### Target formation energy: a search over crystals that contain indium

Target: a formation energy of −0.40 eV/atom, within 0.04 eV/atom. Candidates: 12 crystals that contain indium. Each is calculated with r2SCAN in VASP 6.6.1, one at a time. Earlier calculations give the volume per atom for each candidate. These values are listed below.

```
candidate       structure  volume per atom (Å³)
In2Bi        antifluorite                  34.6
In5As4N             I-4m2                  25.4
In5CuO8             F-43m                  13.4
In3SbAs2             P2/m                  24.8
In3Ag                Cmmm                  23.5
AlIn3SbAsP2            Pm                  27.2
Al2InN3              P3m1                  12.1
YZn2InSi2N6            P1                  12.1
ScAlIn2N4             I-4                  13.9
GaIn5As6               Cm                  27.5
In2SbAs              P3m1                  31.8
InCuPd2           Heusler                  15.3
```

Earlier data on crystals that contain indium show a trend. A larger volume per atom mostly comes with a higher formation energy.

YZn2InSi2N6 is calculated first. The formation energy is −0.97 eV/atom. To bring the value up, a crystal with a larger volume per atom is chosen. This is In3Ag (23.5 Å³), which gives 0.05 eV/atom. The result exceeds the target. We move to InCuPd2, with a smaller volume per atom of 15.3 Å³, and get −0.42 eV/atom. This is the crystal sought. The search ends after three runs.